Sought is the biaxial strain in the (0001) plane at which Zr4VC5 (R-3m) has an in-plane stress of −7.399 GPa (within 0.700 GPa). Calculations with PET-MAD-S 1.6 in UPET are used for this. No settings other than -1.5, -0.75, +0.75 and +1.5 % are accessible for the runs.

First, +0.75 % is tried. This gives 3.609 GPa. Because more stretching needs more tensile stress, a value that is too high indicates on which side the next setting should lie. The setting −0.75 % was taken and yielded −3.677 GPa. The linear estimate from the last two runs is about −1.52 %. At −1.5 %, the closest setting available, −7.400 GPa is obtained. The target of −7.399 GPa is reached within the tolerance. No further settings were tried.